**Selection of a crystal with a given formation energy from a set of crystals that contain sodium**

A formation energy of -2.16 eV/atom, within 0.09 eV/atom, is sought among 10 crystals that contain sodium. For this purpose, the candidates are calculated individually with Quantum ESPRESSO at the PBEsol level. Values of mean nearest-neighbour distance from earlier calculations are given below for all candidates.

```
candidate,structure,mean nearest-neighbour distance (Å)
Na2O,antifluorite,2.39
NaFeO2,P4_12_12,1.98
NaBH4,P4_2/nmc,1.43
NaPb,P4/mmm,3.33
NaBr,rock salt,2.97
NaSn2,Fmmm,3.14
Na3AgF4,Pm-3m,2.38
NaNbO3,Amm2,2.02
NaPb5,P-42_1m,3.09
NaTi2BiO6,C2/m,1.93
```

Candidates were chosen with reference to earlier results for crystals that contain sodium, which show that a larger mean nearest-neighbour distance mostly goes with a higher formation energy.

The calculation for NaPb5, chosen as the first candidate, gives 0.04 eV/atom. Since the value is too high, the search moves to a smaller mean nearest-neighbour distance. For NaTi2BiO6, with 1.93 Å, -2.45 eV/atom is obtained. A linear estimate from the two most recent results points to a mean nearest-neighbour distance of about 2.07 Å. The nearest remaining candidate is NaNbO3, with 2.02 Å, for which -2.55 eV/atom is obtained. Against the expected tendency, NaNbO3 gives a value further from the target, so the mean nearest-neighbour distance cannot be the sole criterion. Further calculations are performed. A crystal with a larger mean nearest-neighbour distance is required because the result lies below the target. Na3AgF4, with a mean nearest-neighbour distance of 2.38 Å, is calculated next and gives -2.22 eV/atom. This is within the tolerance of the target, -2.16 eV/atom, and this crystal is therefore identified as the one sought. The search ended after four runs.